# Tuning the mean nearest-neighbour distance of GdRh3B (Pm-3m) by shear strain between [110] and [001]

At what shear strain between [110] and [001] would the mean nearest-neighbour distance of GdRh3B (Pm-3m) reach 2.245 Å, within 0.001 Å? Calculations with PBEsol in VASP were used to find out. Only a fixed set of settings was available for the simulations: 0, +1.5, +3 and +4.5 %.

The search began at 0 %, which gave 2.254 Å. An extreme setting opened the search and produced a value above the target. The next step therefore went the only way left, to +3 %, where the result was 2.248 Å. A straight line through the last two runs reached the target at about +4.5 %. The nearest available setting was +4.5 %, which gave 2.245 Å. That settled it. The result lay within the tolerance, and three runs had been enough.